# Identifying, among zinc-doped crystals that contain iridium, a crystal of given change in volume per atom

The task is to find which of 10 zinc-doped crystals that contain iridium has a change in volume per atom of −0.174 %, within 0.040 %. The change in volume per atom is calculated for one candidate at a time with MACE-MPA-0 in MACE.

The distance to the site's neighbours of each candidate is known from earlier calculations and is listed below.

```
candidate	crystal structure	defect	mean distance to neighbours (Å)
Lu2AgIrBi2	R3m	Zn-doped, cell of 24 atoms	2.9546
Al4NiPtIrRu	Pmmm	Zn-doped, cell of 32 atoms	2.8070
BaIn9Ir2	P6/mmm	Zn-doped, cell of 24 atoms	3.0644
Al3Cu2PtIr2	Cmm2	Zn-doped, cell of 32 atoms	2.7016
Co3Ir	P6_3/mmc	Zn-doped, cell of 24 atoms	2.5735
InIr3	Cu3Au type	Zn-doped, cell of 32 atoms	2.7389
PdIrGe	P4/nmm	Zn-doped, cell of 24 atoms	2.5056
PtIr3	Cmmm	Zn-doped, cell of 32 atoms	2.7248
AlIr	CsCl type	Zn-doped, cell of 32 atoms	2.6334
Al4RhIr	I4/mmm	Zn-doped, cell of 24 atoms	2.6476
```

For zinc-doped crystals that contain iridium, earlier results indicate that the change in volume per atom is mostly smaller where the distance to the site's neighbours is larger. This trend is used to select the next candidate.

Starting with Zn-doped PdIrGe, the calculated change in volume per atom is 0.292 %. This is above the target, so a crystal with a larger distance to the site's neighbours is taken next: Zn-doped Co3Ir, with a distance to the site's neighbours of 2.5735 Å. It gives −0.160 %. With this result the target of −0.174 % is met within the tolerance, and the search among the crystals ends here.